# Films with (100) faces: screening for a target ionisation energy

We calculate the ionisation energy of 10 films with (100) faces one by one with PBEsol in VASP until one reaches 5.943 eV within 0.200 eV.

The candidates and their band gaps, known from earlier calculations, appear in the table.

| candidate | crystal structure | film | band gap (eV) |
|---|---|---|---|
| Si5S2O8(100) | – | 10 Å, S at the surface | 0.577 |
| ScBS3(100) | I-4m2 | 3.4 Å | 1.167 |
| ZrHfO4(100) | I-4m2 | 4.0 Å | 4.508 |
| RbNaLi2O2(100) | Pmn2_1 | 5.2 Å | 1.441 |
| K2HBrO(100) | P2_1/m | 19.0 Å | 3.398 |
| K2Na3Cl5(100) | I4/mmm | 8.4 Å | 4.344 |
| KC(100) | Immm | 9.3 Å | 2.961 |
| TiO2(100) | I4_1/amd | 7.5 Å | 2.343 |
| LaInO3(100) | Pnma | 8.9 Å | 2.129 |
| Ba2CdAs2(100) | Cmc2_1 | 6.8 Å | 0.644 |

The search relies on earlier results for films with (100) faces, in which a larger band gap mostly comes with a higher ionisation energy.

1. We start with K2HBrO(100), which gives 4.474 eV.
2. The result is too low, so we move to a crystal with a larger band gap: ZrHfO4(100), with 4.508 eV. It gives 7.404 eV.
3. A linear estimate from the last two results suggests a band gap of roughly 3.955 eV. The closest remaining candidate is K2Na3Cl5(100), with 4.344 eV, whose calculation yielded 6.034 eV.

This crystal is the one the search looks for, so it ends here.